Which biaxial strain in the (0001) plane gives AlGaO3 (R3) the wanted band gap

I looked for the biaxial strain in the (0001) plane that brings the band gap of AlGaO3 (R3) to 5.665 eV, within 0.040 eV, using HSE06@PBE in GPAW 26.7.0 and trying one setting after another. The geometries come from an earlier relaxation with PBEsol, not from these calculations. The settings open to us are 0, +1, +2 and +3 %, and no other values can be run.

I started at +1 % and got 5.439 eV. Since the result was too low and one point alone gives no direction, I added a run at +2 %, which came out at 5.206 eV.

From a linear estimate based on the last two runs, the target should lie near 0.0 %, so I went to the nearest available setting, 0 %, and got 5.668 eV. Since this lies within the tolerance, the search was complete after three runs.

The runs I mentioned are gathered in the following table, in the same order as I ran them.

| strain (%) | band gap (eV) |
|---|---|
| 1 | 5.439 |
| 2 | 5.206 |
| 0 | 5.668 |